Pressure as a control parameter for the volume per atom of SiO2 (rutile)

Calculations at the rigid-ion Morse level with LAMMPS 22 Jul 2025 were used to find the pressure for which the volume per atom of SiO2 (rutile) equals 8.059 Å³ to within 0.040 Å³. No runs are possible at settings other than 0, 4, 8 and 16 GPa.

The first calculation, performed at 0 GPa, yielded 8.353 Å³. The value obtained so far was too high. Since pressure lowers the volume per atom, the search moved to 8 GPa, which gave 8.141 Å³. As the target had not yet been reached, the setting was moved further to 16 GPa, where 7.960 Å³ was obtained. The search ends without a suitable setting. The target of 8.059 Å³ lies between the results for the neighbouring settings 8 GPa and 16 GPa, but neither of them is within the tolerance. The closest result, 8.141 Å³, is obtained with 8 GPa. Linear interpolation between the two results places the target at approximately 11.6 GPa.

The following table collects every run described in this section, in the sequence in which it was carried out.

```
pressure (GPa)  volume per atom (Å³)
0                              8.353
8                              8.141
16                             7.960
```